# Fermi velocity of MoP (WC type) as a function of pressure

The aim here is to find the pressure at which MoP (WC type) has a Fermi velocity of 6.387 ×10⁵ m/s, give or take 0.010 ×10⁵ m/s. Each run uses PBEsol in VASP. For this, the options are 0, 2, 4 and 6 GPa, with nothing outside that list.

At 0 GPa, the first result is 6.291 ×10⁵ m/s. Run one used an extreme setting, and its value was too low. That leaves settings on one side only, and 4 GPa comes next, giving 6.466 ×10⁵ m/s. Using a straight line through the two latest runs, the estimate is about 2.2 GPa. The nearest setting available is 2 GPa. Result: 6.380 ×10⁵ m/s. This is close enough to 6.387 ×10⁵ m/s, and the search ends.